In this section, 9 crystals of space group P4/mmm were searched for one with a density of 4.192 g/cm³ to within 0.200 g/cm³. The runs were made one after another with PET-MAD-S 1.6 in UPET 0.3.1. Before the search, the mean atomic mass of every candidate was available. These values are listed in the table that follows.

```json
[
  {"candidate": "TlAuAs2", "mean atomic mass (u)": 138},
  {"candidate": "Sb", "mean atomic mass (u)": 122},
  {"candidate": "NbAl6W", "mean atomic mass (u)": 55},
  {"candidate": "Cs2HBr", "mean atomic mass (u)": 87},
  {"candidate": "NbPtMo2", "mean atomic mass (u)": 120},
  {"candidate": "Al5AuW2", "mean atomic mass (u)": 87},
  {"candidate": "Mg2AgAu", "mean atomic mass (u)": 88},
  {"candidate": "MgScAg2", "mean atomic mass (u)": 71},
  {"candidate": "NaAs", "mean atomic mass (u)": 49}
]
```

Among crystals of space group P4/mmm, a higher mean atomic mass had mostly gone with a higher density in earlier results. The choice of candidates followed this trend.

A first calculation, for TlAuAs2, gave a density of 9.867 g/cm³.

As the value was above the target, Cs2HBr was calculated next, having a lower mean atomic mass, 87 u. It gave 4.133 g/cm³.

The crystal examined last was accordingly the one being looked for.